The target was an effective electron mass of 0.23 mₑ, within 0.02 mₑ, among 11 crystals of three elements. Each candidate was calculated separately with HSE06 in the unnamed plane-wave code. Earlier calculations had already given the band gap of every candidate. These values were as follows.

```
candidate	band gap (eV)
KInSe2 (R-3m)	1.97
ZnGeP2 (P-4m2)	0.92
ScSbO3 (R3m)	4.72
CaPbO3 (R-3)	2.95
ZnHg3Se4 (Cm)	0.34
CaCu2Te2 (P-3m1)	1.93
LuSbO4 (I4_1/a)	4.32
CaGeO3 (cubic perovskite)	2.81
CaSiF6 (Fm-3m)	9.67
AlCuO2 (R-3m)	3.48
MgHgTe2 (I-42d)	1.58
```

For crystals of three elements, earlier results showed that the effective electron mass was mostly larger where the band gap was larger. The search made use of this.

1. ZnGeP2 was calculated first and gave 0.18 mₑ.
2. This was too low, so a crystal with a larger band gap came next: MgHgTe2, with 1.58 eV. It gave 0.12 mₑ.
3. MgHgTe2 did not follow the expected trend. Its result lay further from the target, showing that more than the band gap mattered, and the search continued from there. A result that low called for a larger band gap. The next candidate, CaPbO3, with a band gap of 2.95 eV, gave 0.38 mₑ.
4. Following a straight line through the two latest results, the target lay at a band gap of about 2.16 eV. KInSe2, at 1.97 eV, was the nearest of those left and gave 0.16 mₑ.
5. Since the value was below the target, the search moved to a larger band gap with CaGeO3, at 2.81 eV, which gave 0.24 mₑ.

This was the crystal that had been looked for, and the search ended.